Using PBE in VASP, we calculate the volume per atom of 10 crystals of three elements one by one until a value of 36.9 Å³, within 1.0 Å³, is found.

Below, each candidate is listed with its known mean atomic mass.

| candidate | structure | mean atomic mass (u) |
|---|---|---|
| RbGa3Te2 | P6/mmm | 91.6 |
| SrIn4O3 | Im-3m | 74.4 |
| InBiSe4 | I222 | 106.6 |
| PdSn2Se5 | P6/mmm | 92.3 |
| LiTlF4 | P4/mmm | 47.9 |
| ScB2Sb3 | Immm | 72.0 |
| Ti2AlC | P6_3/mmc | 33.7 |
| CsTaB | Immm | 108.2 |
| HfSbH5 | R-3m | 43.6 |
| MgBeI4 | P4_2/mmc | 90.2 |

The choice of candidates follows a trend from earlier results for crystals of three elements: a higher mean atomic mass mostly comes with a larger volume per atom.

The first candidate is HfSbH5, with a calculated volume per atom of 9.2 Å³.

Since the result falls short of the target, the next candidate has a higher mean atomic mass. This is InBiSe4 (106.6 u), which gives 37.2 Å³.

This crystal meets the target, and no further candidates are examined.